**Locating a required ionisation energy among films that contain selenium**

This experiment searches 11 films that contain selenium for an ionisation energy of 5.770 eV, with a tolerance of 0.040 eV. The ionisation energy of each candidate is obtained separately with PBE in the unnamed plane-wave code. For each candidate, the band gap is already available from previous calculations, as follows.

```
candidate            crystal structure    film  band gap (eV)
Pb7SeS6(110)                      C2/m   8.3 Å           1.22
GeSn2Te2Se(11-20)                 P3m1   6.5 Å           0.55
Pb3Se2S(001)                      Immm  19.6 Å           0.32
Pb4TeSeS2(11-20)                   R3m   4.4 Å           1.59
KSbSe2(001)                       P2/c   6.3 Å           1.10
Zn2Cd2Te3Se(11-20)                 R3m   6.7 Å           1.51
Zn2Hg2TeSe2S(11-20)                R3m   6.4 Å           1.14
ZnCdSe2(11-20)                     R3m   4.2 Å           2.09
SnPb4Te2Se3(11-20)                 R3m   8.9 Å           0.97
Mg5TeSe3S(100)                    Imm2   4.3 Å           2.49
Zn2Hg3Te3Se2(11-20)                R3m   4.5 Å           1.53
```

The choice is guided by earlier results for films that contain selenium: in most of them, a larger band gap is accompanied by a higher ionisation energy.

The search starts with Pb7SeS6(110), which gives 4.744 eV. Below target. Next: ZnCdSe2(11-20), larger band gap (2.09 eV). Result: 5.817 eV. Too high. Moving to a smaller band gap, the search takes Pb4TeSeS2(11-20), whose band gap is 1.59 eV, and obtains 4.829 eV. After three runs, the search was stopped. The selection rule, applied to the data collected, places the required band gap between 1.59 eV and 2.09 eV. No untried candidate lies within these bounds. Nearest result: ZnCdSe2(11-20), with 5.817 eV.